The aim was to find, among 12 crystals of three elements, a crystal with a maximum zone-centre phonon frequency without LO shift of 467.6 cm⁻¹ within 20.0 cm⁻¹. Calculations used rVV10 in the unnamed code, one candidate after another.

The table gives the mean atomic mass, known beforehand for all candidates.

```json
[
  {"candidate": "W2TeSe3 (P3m1)", "mean atomic mass (u)": 122},
  {"candidate": "AlB5Sb6 (P-62m)", "mean atomic mass (u)": 68},
  {"candidate": "Cu2GeCl6 (R-3)", "mean atomic mass (u)": 46},
  {"candidate": "MoSnS4 (P2/m)", "mean atomic mass (u)": 57},
  {"candidate": "Co2CCl2 (P-3m1)", "mean atomic mass (u)": 40},
  {"candidate": "PdSeS (Pca2_1)", "mean atomic mass (u)": 72},
  {"candidate": "ZnGeO2 (P4mm)", "mean atomic mass (u)": 43},
  {"candidate": "GaInS3 (Cmc2_1)", "mean atomic mass (u)": 56},
  {"candidate": "MgSnS2 (P4/nmm)", "mean atomic mass (u)": 52},
  {"candidate": "WMoSe4 (P-6m2)", "mean atomic mass (u)": 99},
  {"candidate": "SbTeI (P3m1)", "mean atomic mass (u)": 125},
  {"candidate": "MnBN2 (P-6m2)", "mean atomic mass (u)": 23}
]
```

We guided the choice by a trend seen in earlier results for crystals of three elements. Those with a higher mean atomic mass mostly show a lower maximum zone-centre phonon frequency without LO shift.

For MoSnS4, the first candidate, the maximum zone-centre phonon frequency without LO shift is 328.2 cm⁻¹. The value is too low. The next candidate, Co2CCl2, has a lower mean atomic mass of 40 u and gives 466.0 cm⁻¹. The result is within the tolerance, so the search ends with this crystal after two runs.